## Finding the biaxial strain in the (10-10) plane that gives SnPbSe2 (R-3m) its wanted volume per atom

We ask at which biaxial strain in the (10-10) plane the volume per atom of SnPbSe2 (R-3m) reaches 27.9 Å³, within 0.1 Å³, and answer this with calculations using PBE in CP2K 2026.2. We restrict the runs to -3.6, -2.4, -1.2 and 0 %, and no intermediate settings are computed.

A first run at 0 % returns 29.1 Å³. The search now has a value that is too high. Because stretching a crystal usually gives it more volume, it turns to -2.4 %, and this run produces 28.2 Å³.

The linear estimate from the last two runs points to about -3.2 %. We run the nearest available setting, -3.6 %, and obtain 27.8 Å³. This is within the tolerance of the target value, so the search ends.